The task was to determine the biaxial strain in the (010) plane that brings the band gap of Si3Ge3N8 (C2) to 5.28 eV within 0.02 eV. I used PBE0@PBE in GPAW for this. All structures had first been relaxed with PBEsol, and the calculations were made on those. Please keep in mind that the runs are restricted to -2, -1, 0, +1 and +2 %.

The calculation at 0 %, the first of the series, gave 5.19 eV.

The result is too low, but a single run cannot indicate the direction. A second run at +2 % gave 4.97 eV.

A linear estimate based on the last two runs gives about -0.8 %, so I took the nearest available setting, -1 %. It gave 5.27 eV.

With this result the target is met within the tolerance, after three runs.